The question addressed was at which strain along [010] under uniaxial stress the volume per atom of ZnCdTeSe (Pmm2) attains 28.618 Å³, within 0.020 Å³. It was answered by PBE+D4 calculations performed with CP2K 2026.2. No runs can be carried out except at -2, -1, 0, +1 and +2 %.

The search was started at 0 %. The result was 28.719 Å³. A value that is too high has been obtained up to this point. Since stretching a crystal usually gives it more volume, the setting −2 % is selected next, and the result is 28.516 Å³. According to a straight line through the last two runs, the target lies at about −1.0 %. The closest setting available, −1 %, gave 28.623 Å³. The tolerance is met, and the search is concluded with three runs in total.